## How the biaxial strain in the (110) plane is chosen to give Na3BrCl2 (I4/mmm) a wanted minimum direct gap

At which biaxial strain in the (110) plane does the minimum direct gap of Na3BrCl2 (I4/mmm) come to 4.405 eV, within 0.008 eV? This is found out here by a series of calculations with PBE, carried out in GPAW. For this question, the settings at which runs can be carried out are 0, +1, +2 and +3 %, and no others.

First, the calculation is run at 0 %, giving 4.575 eV.
A value that is too high was found at the first setting, which lies at the edge of the available range. All remaining candidates are on one side of it. +1 % is therefore chosen, and the result is 4.519 eV.
From the last two runs, a straight line gives about +3.0 % for the target. The closest available setting, +3 %, is chosen, and 4.410 eV is found.
The target is therefore met within the tolerance, and the search ends here after three runs.